**Screening of crystals of space group Ama2 by minimum direct gap**

From a set of 12 crystals of space group Ama2, a crystal with a minimum direct gap of 1.60 eV, allowing a deviation of 0.10 eV, is to be found. Each candidate is calculated individually in VASP 6.6.1 at the PBE level. The following table lists the mean nearest-neighbour distance of every candidate, as known from earlier calculations.

```
candidate   mean nearest-neighbour distance (Å)
BaHgGeSe4                                 2.563
Fe2PbO4                                   1.925
CsCuAuCl3                                 2.548
KVCu2Se4                                  2.493
Sr2SnS4                                   2.568
SiGe                                      2.397
BaCu2SnSe4                                2.595
CaCO3                                     1.512
MgSnO2                                    2.034
SrTiCu2Se4                                2.529
MgZnO2                                    1.969
Al2PbO4                                   1.849
```

Among crystals of space group Ama2, earlier results show that the minimum direct gap is mostly smaller where the mean nearest-neighbour distance is larger. The candidates are chosen with this in mind.

1. The first candidate is Al2PbO4, for which a minimum direct gap of 3.96 eV is obtained.
2. This result is above the target, so a crystal with a larger mean nearest-neighbour distance is taken next: SrTiCu2Se4, whose mean nearest-neighbour distance is 2.529 Å. It gives 1.02 eV.
3. Drawing a straight line through the last two points, the target should sit near a mean nearest-neighbour distance of 2.395 Å. SiGe is nearest among those left, with 2.397 Å, and comes out at 0.41 eV.
4. The result for SiGe moved away from the target, contrary to the rule of thumb, which shows that the mean nearest-neighbour distance is not the only factor. The search is continued. A smaller mean nearest-neighbour distance is sought in the next candidate because the last result lies below the target. This leads to MgZnO2, with 1.969 Å, which gives 1.87 eV.
5. A linear estimate from the last two results places the target near a mean nearest-neighbour distance of 2.048 Å. The closest remaining candidate is MgSnO2, at 2.034 Å, which yields 1.54 eV.

The target is thereby met within the tolerance, and this crystal is taken as the one looked for.